At which biaxial strain in the (001) plane does the in-plane stress of Zr3HfTi2N6 (Amm2) come to 13.393 GPa, within a tolerance of 2.000 GPa? This is established through calculations with MACE-MPA-0 using MACE 0.3.16. The set of permitted settings comprises -3, -1.5, +1.5 and +3 % and nothing beyond these.

At -1.5 %, the first run produces a value of -8.999 GPa. It is known that more stretching needs more tensile stress. As the value at this stage is too low, the search proceeds to +3 %, which gives 13.603 GPa. This value lies within the tolerance, and the search concludes.